The aim is to find the thickness of a film with (110) faces at which ZrOs (CsCl type) has a work function of 4.320 eV, to within 0.008 eV. Runs are made with PBE in VASP. The available settings are 7, 9.3, 11.6 and 13.9 Å. Runs at other values are not possible.

At 7 Å the result is 4.405 eV. First run: extreme setting, value too high. Only the settings on one side remain, so 11.6 Å comes next. Result: 4.323 eV. The run at 11.6 Å gives 4.323 eV, close enough to 4.320 eV. The search is finished after two runs.